# Dependence of the uniaxial stress of GaCuTe2 (I-42d) on the strain along [001] under uniaxial stress

Calculations with PET-MAD-S 1.6, performed in UPET, are used to find the strain along [001] under uniaxial stress at which GaCuTe2 (I-42d) has a uniaxial stress of 0.6 GPa, allowing a deviation of 0.1 GPa. Calculations are available only at the settings -1.5, -0.75, +0.75 and +1.5 %.

The first run, at -1.5 %, gives -0.6 GPa. At this stage the value was too low. It is known that more stretching needs more tensile stress. The search therefore turned to -0.75 %, and the result was -0.3 GPa. A straight line through the last two runs reaches the target at about +1.50 %. The nearest available setting is +1.5 %, which gives 0.6 GPa. This meets the target of 0.6 GPa within the tolerance, and the search concludes after three runs.